**Screening crystals that contain nitrogen for a target bulk modulus**

The task is to find, among 12 crystals that contain nitrogen, one with a bulk modulus of 220 GPa to within 8 GPa. I run r2SCAN in VASP for one candidate after another.

The table gives the formation energy of each candidate, taken from earlier calculations.

```
candidate	formation energy (eV/atom)
Al3As2N (Cmc2_1)	-0.8281
CdCN2 (R-3m)	-0.0661
Ta6CN2 (P312)	-0.9403
Al2PN (Pmc2_1)	-1.0072
HfMoN2 (P4/mmm)	-1.1133
TiCdN2 (I-42d)	-0.8911
Ta2VN3 (R32)	-1.3448
HfN (rock salt)	-1.9874
AlB2PN2 (P3m1)	-0.7283
HfN (zinc blende)	-1.7294
CuAsN2 (I-42d)	0.3510
MgZrN2 (P3m1)	-1.5702
```

For crystals that contain nitrogen, earlier results link a higher formation energy to a lower value of bulk modulus in most cases. I pick candidates with this in mind.

1. I start with Ta2VN3, which gives 354 GPa.
2. Too high, so I move to a higher formation energy and pick CdCN2 (−0.0661 eV/atom). The result is 99 GPa.
3. Linear estimate from the last two runs: a formation energy of about −0.6729 eV/atom. Of those left, AlB2PN2 (−0.7283 eV/atom) is nearest and gives 218 GPa.

With this crystal the search is complete after three runs.